Screening crystals that contain mercury for a target maximum zone-centre phonon frequency without LO shift

Goal: among 9 crystals that contain mercury, find one with a maximum zone-centre phonon frequency without LO shift of 596.11 cm⁻¹ within 20.00 cm⁻¹. The maximum zone-centre phonon frequency without LO shift is computed with MACE-MPA-0 in MACE for one candidate after another. From earlier calculations I already have the bulk modulus of every candidate. They are listed here.

```
candidate           bulk modulus (GPa)
Zr4CoHg (I422)                     113
Mg2CuHg3O6 (C2/m)                   91
InAgHg2Se4 (Cm)                     39
Hg6TeSe3S2 (P3m1)                   40
Y4GaAgHg2 (R-3m)                    62
GdTlHg (P6_3/mmc)                   47
Be3HgTe2S2 (R3m)                    55
Mg2ZnHgO4 (P4/mmm)                 136
HgPt3O6 (Cmmm)                     178
```

For crystals that contain mercury, earlier results link a higher bulk modulus to a higher maximum zone-centre phonon frequency without LO shift in most cases. That guided which candidate I took.

The first calculation, for InAgHg2Se4, gives a maximum zone-centre phonon frequency without LO shift of 191.96 cm⁻¹.

That is too low, so the next candidate should have a higher bulk modulus. I chose Mg2ZnHgO4, whose bulk modulus is 136 GPa. It gives 523.81 cm⁻¹.

Below the target, so next comes HgPt3O6, whose bulk modulus is higher at 178 GPa. It gives 590.08 cm⁻¹.

This is the crystal I was looking for, so the search ends here.